**Which of the point defects in crystals that contain aluminium has the target substitution energy?**

Using r2SCAN in VASP 6.6.1, we go through 11 point defects in crystals that contain aluminium one by one, looking for a substitution energy of 6.2 eV within 0.2 eV.

The table below lists the change in volume per atom for each candidate, taken from earlier calculations.

```
candidate   crystal structure                      defect  change in volume (%)
LuAl2             cubic Laves  Sr-doped, cell of 24 atoms                  2.44
AlPt2                    Pnma  Sn-doped, cell of 24 atoms                  2.30
NaAlSi                 P4/nmm  Zn-doped, cell of 24 atoms                  0.50
HfAl2                P6_3/mmc  Ta-doped, cell of 36 atoms                 -0.81
GaAl3N4                    Pm  Cd-doped, cell of 32 atoms                  3.01
AlAs              zinc blende  Mg-doped, cell of 32 atoms                  0.96
Al2GaN3                  C222   C-doped, cell of 24 atoms                  1.27
ScAl2             cubic Laves  Ge-doped, cell of 24 atoms                 -0.45
Al3GaAs2P2                 Pm  Pb-doped, cell of 32 atoms                  2.68
ScAl2InN4                 I-4  Ge-doped, cell of 32 atoms                 -1.15
AlNi                CsCl type  Ru-doped, cell of 32 atoms                  1.03
```

Among point defects in crystals that contain aluminium, a larger change in volume per atom has mostly gone with a higher substitution energy in earlier results. We use that to guide the choice.

1. To start, we calculate C-doped Al2GaN3 and get 4.4 eV.
2. That is too low, so a crystal with a larger change in volume per atom is next: Pb-doped Al3GaAs2P2, whose change in volume per atom is 2.68 %. It gives 1.9 eV.
3. The result for Pb-doped Al3GaAs2P2 moved away from the target, against the rule of thumb, so the change in volume per atom is clearly not all that counts. We carry on with the search. Since the value is too low, the search moves to a larger change in volume per atom. The choice is Cd-doped GaAl3N4 (3.01 %), which gives 6.2 eV.

This crystal meets the requirement, which finishes the search after three runs.